This entry records a search among 8 crystals of space group P3m1 that contain phosphorus for a density of 3.525 g/cm³, within 0.060 g/cm³. I run CHGNet 0.3.0 in the chgnet package for one candidate at a time.

Below are the candidates with their known mean atomic mass.

\begin{tabular}{lr}
\hline
candidate & mean atomic mass (u) \\
\hline
Ga3AsP2 & 57.7 \\
In2PN & 68.7 \\
AlGaSbP & 62.4 \\
Al3InP4 & 40.0 \\
Ga2AsP & 61.3 \\
Al2In2P3N & 48.8 \\
GaAlP2 & 39.7 \\
Al2SbP & 51.7 \\
\hline
\end{tabular}

For crystals of space group P3m1 that contain phosphorus, earlier results suggest that the density is mostly higher when the mean atomic mass is higher. I pick the next candidate with this in mind.

The first run, on Ga2AsP, gives 4.612 g/cm³. That is too high, so I take a crystal with a lower mean atomic mass: Al2SbP, with 51.7 u. It gives 3.507 g/cm³. This is the crystal I was looking for.